## Young's modulus of ZnGeP2 (I-42d) as a function of share of P replaced by Sb

Goal: find the share of P replaced by Sb at which ZnGeP2 (I-42d) has a Young's modulus of 100.62 GPa, within 3.00 GPa. We use PET-OMat-S calculations in UPET 0.3.1. Values are available at 0, 25, 50, 75 and 100 %. Other settings have no entries.

At 50 %, the first run gives 76.00 GPa. This is too low. One run does not show which way to go, so a second run is made at 75 %. It gives 71.40 GPa. The result got worse, so the direction was wrong. We try 25 % instead and get 99.81 GPa. This is within the tolerance. The search ends here.